# Which of the crystals that contain oxygen comes closest to a target density

To find a crystal among 11 crystals that contain oxygen with a density of 2.5 g/cm³ (within 0.3 g/cm³), I calculated candidates one at a time using PBE+D3(BJ) in CP2K 2026.2.

Already known for every crystal is the mean atomic mass, given in the table below.

| candidate | structure | mean atomic mass (u) |
|---|---|---|
| NaPO2 | Imm2 | 21.5 |
| LaAlO3 | cubic perovskite | 42.8 |
| HgBiO2 | P2_1/m | 110.4 |
| AlGaIn2O4 | P-3m1 | 48.8 |
| Bi4S3O3 | C2 | 98.0 |
| Bi2SeO2 | I4/mmm | 105.8 |
| AlGaO3 | R3c | 28.9 |
| K2Cd2O3 | P2_1/c | 50.1 |
| Ge2N2O | Cmc2_1 | 37.9 |
| ZnSnO3 | R32 | 46.4 |
| MgO | Pm-3n | 20.2 |

Among crystals that contain oxygen, a higher mean atomic mass mostly goes with a higher density, at least in earlier results. That is a useful guide here. Starting with Bi4S3O3, the result is 7.8 g/cm³. To bring the value down, NaPO2 is next, as its mean atomic mass is lower (21.5 u). The result is 2.3 g/cm³. It falls within the tolerance, so the crystal has been found.